This record addresses the following question: at which strain along [001] under uniaxial stress does the uniaxial stress of Sr2TiNbO6 (P4/mmm) reach -4.43 GPa, within 0.60 GPa? The answer is determined by calculations with PBEsol in the unnamed code. Calculations are available only at the following settings: -1.6, -0.8, +0.8 and +1.6 %.

A first calculation at +0.8 % gives 2.52 GPa. As more stretching needs more tensile stress, and the value obtained so far was too high, the search continued with -1.6 %. The result was -5.64 GPa. With the target enclosed by the runs at -1.6 % and +0.8 %, the next calculation is at -0.8 %, which gives -2.69 GPa. For this entry no available setting is accepted. The target, -4.43 GPa, falls between the results at -1.6 % and -0.8 %, two neighbouring settings, and neither is within the tolerance. The closest value, -5.64 GPa, comes from -1.6 %. On a straight line between the two results the target corresponds to about -1.27 %.